The question is which thickness of a film with (100) faces gives W2Mo (C2/m) a density of states near the Fermi level of 1.028 states/eV per atom, to within 0.060 states/eV per atom. I answered it with PBE calculations in Quantum ESPRESSO. Runs are only available at 4.8, 9.5, 14.3 and 19.1 Å.

First run at 4.8 Å, result 1.858 states/eV per atom. The value from the first run, at the edge of the available settings, is too high. That leaves one direction only, and 9.5 Å gives 1.010 states/eV per atom. This is within the tolerance, and the search is done.